A band gap target and a screen of crystals that contain magnesium

Here the task is to pick, out of 12 crystals that contain magnesium, one whose band gap is 3.367 eV, within 0.100 eV. Each candidate is run separately with PBE in VASP 6.6.1.

Based on earlier calculations, the candidates have the following mean nearest-neighbour distance:

| candidate | mean nearest-neighbour distance (Å) |
|---|---|
| MgTiCu2O4 (C2/m) | 1.8889 |
| SrMgNb2Pb2O9 (P-3m1) | 2.1332 |
| Mg3Pt3SnSb (Pmm2) | 2.7489 |
| Mg2CdO3 (P3m1) | 2.0193 |
| CaMgHfGe2 (Cmmm) | 2.7456 |
| Mg2TiSiO6 (R3) | 1.8719 |
| Mg2ZnCd3O6 (C2/m) | 2.2195 |
| Mg2CdAs2 (P-4m2) | 2.7141 |
| MgMnTe2 (R3m) | 2.7607 |
| Mg4CdS5 (R3m) | 2.4718 |
| MgZnPbN2 (P2/c) | 2.2378 |
| MgCl2 (rutile) | 2.4986 |

The choice is guided by a trend seen in earlier results for crystals that contain magnesium: a larger mean nearest-neighbour distance mostly goes with a smaller band gap.

A first run on CaMgHfGe2 yields 0.000 eV. That is too low, so a crystal with a smaller mean nearest-neighbour distance comes next: Mg2CdO3, whose mean nearest-neighbour distance is 2.0193 Å. It gives 1.030 eV. With the last result too low, Mg2TiSiO6 follows (mean nearest-neighbour distance 1.8719 Å, which is smaller), and it gives 3.371 eV. Close enough: this is the crystal that was wanted.